At which biaxial strain in the (001) plane does La3NbO7 (Cmcm) have a density of 6.38 g/cm³, to within 0.01 g/cm³? We address this with r2SCAN calculations in VASP 6.6.1. Only the settings -3.6, -2.4, -1.2 and 0 % were available for the runs.

We begin at −3.6 %. The result is 6.58 g/cm³. The value obtained so far is too high. Since stretching a crystal usually lowers its density, the search moves to −2.4 %. This run gives 6.48 g/cm³. A straight line through the last two runs reaches the target at about −1.2 %. The nearest available setting is −1.2 %. It gives 6.38 g/cm³. The result falls within the tolerance. In total, the search took three runs.